### Which of the crystals that contain barium has the wanted formation energy?

In this exercise we search among 15 crystals that contain barium for one whose formation energy is -2.9900 eV/atom within 0.1000 eV/atom. Each candidate is calculated in turn with HSE06 in the unnamed code.

The mean nearest-neighbour distance of every candidate is already known from earlier calculations, and the values are collected in the following table.

\begin{tabular}{lr}
\hline
candidate & mean nearest-neighbour distance (Å) \\
\hline
BaAl2AuGe (I4mm) & 2.7609 \\
BaSrCuO3 (Pmmm) & 2.1698 \\
BaAsF (Cmcm) & 2.5893 \\
BaSrO2 (P4/mmm) & 2.6788 \\
Ba3HfTi2O9 (P-3m1) & 2.1559 \\
Ba2ScTaO6 (Fm-3m) & 2.1886 \\
Ba2SrCaCu4Bi4 (C2/m) & 2.9585 \\
Ba4PbO5 (I4/m) & 2.6930 \\
BaZn2Ni (R3m) & 2.6584 \\
Ba2Fe2H2Se2O (I4/mmm) & 2.4775 \\
Ba3Co (Cmmm) & 3.0035 \\
Ba2Sc3GaO8 (P3) & 2.0112 \\
Ba2LaTaO6 (Fm-3m) & 2.2419 \\
BaSr3O4 (Pm-3m) & 2.6318 \\
BaSrZrPdO6 (F-43m) & 2.1639 \\
\hline
\end{tabular}

The search is guided by a trend seen in earlier results for crystals that contain barium. In these, the ones with a larger mean nearest-neighbour distance mostly have a higher formation energy as well.

For BaSrO2, our first candidate, the result is -2.6106 eV/atom.

We are above the target and therefore move to a smaller mean nearest-neighbour distance. For BaAsF, at 2.5893 Å, we find -2.4615 eV/atom.

Contrary to our rule of thumb, BaAsF takes us further from the target. Clearly the mean nearest-neighbour distance does not decide everything, and the search goes on. Since the result is too high, we choose Ba2Fe2H2Se2O, whose mean nearest-neighbour distance of 2.4775 Å is smaller. The calculation gives -1.2382 eV/atom.

The result for Ba2Fe2H2Se2O moved away from the target, against the rule of thumb, so the mean nearest-neighbour distance is not all that counts. We continue the search. Since the result is too high, we choose Ba2Sc3GaO8, whose mean nearest-neighbour distance of 2.0112 Å is smaller. The calculation gives -3.0269 eV/atom.

This is the crystal we were looking for, and it took four runs to find it.